Search over share of Nb replaced by Ta for NbP (I4_1md): the lattice parameter a should come to 3.3116 Å within 0.0005 Å. Calculations: PET-OMAD-S, UPET. Calculations can be done at 0, 25, 50, 75 and 100 % only.

Starting at 0 %, the result is 3.3221 Å.

First run at an extreme setting: the value is too high. All remaining settings lie on one side of it. Next is 50 %, with a result of 3.3172 Å.

The last step moved toward the target but fell short, so 75 % is next. It gives 3.3145 Å.

Still short of the target. Going further, to 100 %, gives 3.3117 Å.

This is within the tolerance, so the search ends.